Target: a volume per atom of 10.663 Å³ for Al2GaInO6 (Cm), give or take 0.020 Å³. The setting to find is the biaxial strain in the (010) plane. Calculations are done with r2SCAN in the unnamed plane-wave code. The available settings are -0.8, 0, +0.8 and +1.6 %. There are no runs at any other setting.

Starting point: 0 %, which gives 10.453 Å³. The value so far is too low. Since stretching a crystal usually gives it more volume, the next setting to try is +1.6 %, on the side that this points to. It gives 10.660 Å³. That meets the target of 10.663 Å³ within the tolerance, which ends the search.